**Finding the strain along [001] under uniaxial stress that gives Ta2O5 (C2/m) a target volume per atom**

We want the volume per atom of Ta2O5 (C2/m) to come to 18.223 Å³, give or take 0.010 Å³, and we look for the strain along [001] under uniaxial stress that does this. Each run is an HSE06 calculation in VASP. Keep in mind that runs are possible only at 0, +0.8, +1.6 and +2.4 %.

We start at 0 % and obtain 18.045 Å³. At this point the value is too low. Recall that stretching a crystal usually gives it more volume. Following this, we move to +0.8 %, which gives 18.132 Å³. A linear estimate from the last two runs puts the target near +1.64 %. We run at +1.6 %, the closest available setting, and get 18.216 Å³. This is close enough to 18.223 Å³, so the search is complete after three runs.